The Debye temperature of crystals that contain cadmium: a search for a target value

Calculations with PET-MAD-S 1.6 in UPET are used to search 9 crystals that contain cadmium. The target is a Debye temperature of 266 K, with a tolerance of 5 K. One candidate is calculated at a time.

The mean nearest-neighbour distance of each candidate is known from earlier calculations. The values are listed below.

\begin{tabular}{lr}
\hline
candidate & mean nearest-neighbour distance (Å) \\
\hline
Zn3CdHgSe5 (Imm2) & 2.50 \\
Ba2Cd2BiAsF2 (P4mm) & 2.75 \\
Zn3CdSeS3 (Amm2) & 2.39 \\
CdSe (wurtzite) & 2.65 \\
Cd3HgTe2SeS (P3m1) & 2.67 \\
Cs2CdPbBr6 (Fm-3m) & 3.04 \\
CdCu2SiSe4 (Aem2) & 2.36 \\
BeCd4Te5 (R3m) & 2.72 \\
RbKCd2F6 (Fm-3m) & 2.38 \\
\hline
\end{tabular}

For crystals that contain cadmium, earlier results indicate that the mean nearest-neighbour distance and the Debye temperature tend to move in opposite directions. This informs which candidate to try.

A first calculation, for RbKCd2F6, gives a Debye temperature of 311 K.

This is too high. The next candidate should have a larger mean nearest-neighbour distance. We take Zn3CdHgSe5, with a mean nearest-neighbour distance of 2.50 Å. It gives 221 K.

The last two results define a straight line. It reaches the target at a mean nearest-neighbour distance of about 2.44 Å. Among those left, Zn3CdSeS3 is closest, at 2.39 Å, and gives 285 K.

This search closes without a result after three runs. Its guiding rule and the values found so far point to a mean nearest-neighbour distance above 2.39 Å and below 2.50 Å. No candidate left untried lies in that window. The best approach was 285 K, for Zn3CdSeS3.